### Finding the biaxial strain in the (0001) plane that gives GaIn6Sb7 (R3m) the wanted strain normal to the plane

This search concerns GaIn6Sb7 (R3m). We want the biaxial strain in the (0001) plane at which its strain normal to the plane is −1.063 %, within 0.100 %. All runs use PET-OMAD-S in UPET 0.3.1. You can run the calculation at -1.6, -0.8, +0.8 and +1.6 %, but at no other setting.

The first run is at −0.8 %. It gives 0.476 %. The current value is too high. Because a crystal that is stretched in a plane usually gets thinner across it, the next setting is +1.6 %. This run gives −1.020 %. We are close enough to −1.063 % now, so we stop. In total we made two runs.